Which of 8 crystals with the Heusler structure has a formation energy of −0.52 eV/atom, within 0.02 eV/atom? To answer this, I calculated the formation energy of one candidate after another with rSCAN in GPAW. The table below gives the volume per atom of every candidate, taken from earlier calculations.

| candidate | volume per atom (Å³) |
|---|---|
| NbIrRu2 | 14.9 |
| TaNbW2 | 16.8 |
| NiRh2Sn | 14.6 |
| TiTaW2 | 16.3 |
| TaW2Mo | 16.2 |
| CuRh2Sn | 14.7 |
| TiNbRu2 | 15.1 |
| NbAlRu2 | 14.6 |

To choose among the candidates, I relied on earlier results for crystals with the Heusler structure: in these, the formation energy is mostly higher where the volume per atom is larger.

1. Starting with TaNbW2, I obtain −0.06 eV/atom.
2. To bring the result down, I turned to TiNbRu2, which has a smaller volume per atom of 15.1 Å³. Its result is −0.52 eV/atom.

With this result, the crystal meets the target value −0.52 eV/atom, and no further candidates were needed.